The aim here is a mean nearest-neighbour distance of 1.878 Å for SiC (wurtzite), to within 0.001 Å, by adjusting the strain along [11-20] under uniaxial stress. Each trial is a calculation with EDIP in LAMMPS 22 Jul 2025. It helps to keep in mind that the calculations cover just -1.5, -1, -0.5 and 0 %, and nothing beyond these settings.

We begin at 0 %, which gives 1.889 Å. It is known that stretching a crystal usually moves its atoms apart. Because the result obtained so far is too high, the next run uses -1 %, and it yields 1.882 Å.

If the result changed in a straight line, the target would lie at about -1.57 %. The run at -1.5 %, the nearest available setting, gives 1.878 Å. The value now falls within the accepted range around the target, so the search is complete after three runs.